One at a time, 10 crystals of three elements are calculated with PET-MAD-S 1.6 in UPET 0.3.1 until one has a density of 6.44 g/cm³, within 0.30 g/cm³. Each candidate comes with a known mean atomic mass, listed below.

```json
[
  {"candidate": "HfSnSe4", "structure": "Cmmm", "mean atomic mass (u)": 102},
  {"candidate": "B5As3N2", "structure": "Imm2", "mean atomic mass (u)": 31},
  {"candidate": "Hf3TiSi8", "structure": "C222", "mean atomic mass (u)": 67},
  {"candidate": "Lu3InN4", "structure": "C2/c", "mean atomic mass (u)": 87},
  {"candidate": "ZrZnN2", "structure": "P3m1", "mean atomic mass (u)": 46},
  {"candidate": "HfNb3N4", "structure": "Pmm2", "mean atomic mass (u)": 64},
  {"candidate": "InCu2Au", "structure": "P-3m1", "mean atomic mass (u)": 110},
  {"candidate": "CaLiY6", "structure": "P-6m2", "mean atomic mass (u)": 73},
  {"candidate": "Na3Li3Sb2", "structure": "P3m1", "mean atomic mass (u)": 42},
  {"candidate": "GePb5C4", "structure": "R3m", "mean atomic mass (u)": 116}
]
```

The choice is guided by earlier results for crystals of three elements: where the mean atomic mass is higher, the density is mostly higher as well.

For Hf3TiSi8, the first candidate, the density is 7.20 g/cm³. This is above the target. A candidate with a lower mean atomic mass should help, and HfNb3N4 has one, at 64 u. Its result is 9.80 g/cm³. The step to HfNb3N4 went away from the target despite the rule of thumb. Since the mean atomic mass is not all that counts, the search goes on. As the last result is too high, Na3Li3Sb2, with a lower mean atomic mass (42 u), was calculated next and gave 2.82 g/cm³. Linear estimate from the last two results: a mean atomic mass of about 53 u. Next is ZrZnN2, nearest at 46 u, giving 6.26 g/cm³. This is the crystal that was looked for, and the search ends.